# Locating a crystal with a specified minimum direct gap among crystals of space group Cm

This search aimed to find, among 12 crystals of space group Cm, one whose minimum direct gap came within 0.1 eV of 1.5 eV. Each candidate was calculated in turn with HSE06@PBE using GPAW. Prior to these calculations, PBE had been used to relax the crystal structures.

The search made use of the mean atomic mass, known for every candidate, as listed in the following table.

| candidate | mean atomic mass (u) |
|---|---|
| Si2SnC3 | 35 |
| ZrHf2SiSe8 | 92 |
| GaInP2 | 62 |
| Al5GaAsP5 | 36 |
| Mg3ZnO4 | 25 |
| CdSiGe2S5 | 50 |
| Mg3ZnS4 | 33 |
| Al4As3F3 | 39 |
| Ge4SnTe4S | 95 |
| Ge2BiSbTeSe4 | 102 |
| Mg2Zn2TeSe3 | 68 |
| Mg3ZnSe4 | 57 |

For crystals of space group Cm, a higher mean atomic mass had mostly coincided with a smaller minimum direct gap in earlier results, so candidates were selected with this in mind.

For the first candidate, Al5GaAsP5, the calculation gave a minimum direct gap of 2.6 eV. As the result lay above the target, GaInP2 was taken next for its higher mean atomic mass of 62 u, and it gave 1.5 eV. This was the crystal that had been sought, and the search ended there.